## Reaching a target density in Al3GaSb4 (P-4m2) by varying the pressure

The aim is to find the pressure at which the density of Al3GaSb4 (P-4m2) reaches 4.81 g/cm³, within 0.03 g/cm³. Calculations with LDA in VASP are used to answer this. Runs can be performed at 0, 2, 4 and 8 GPa, and at no settings in between.

A first calculation at 0 GPa returns 4.64 g/cm³. At this point the result is too low. It is known that pressure raises the density. This points the search toward 2 GPa, where the value is 4.79 g/cm³. This is within the tolerance of the target, so the search ends here.